My question here is simple: what thickness of a hydrogen-capped film with (001) faces brings the minimum direct gap of Si (diamond) to 2.78 eV, give or take 0.06 eV? To find out, I ran r2SCAN+rVV10 calculations in VASP. The structures themselves come from an earlier relaxation with r2SCAN. The settings available to me were limited to 4.1, 5.4, 6.8 and 8.2 Å.

My first run, at 5.4 Å, gives 2.26 eV. The result is too low, and I do not yet know which way to turn. At 6.8 Å, I get 1.90 eV. Since that went the wrong way, I switched to 4.1 Å on the other side, which gives 2.79 eV. Since this is within the tolerance, there was no need for another run.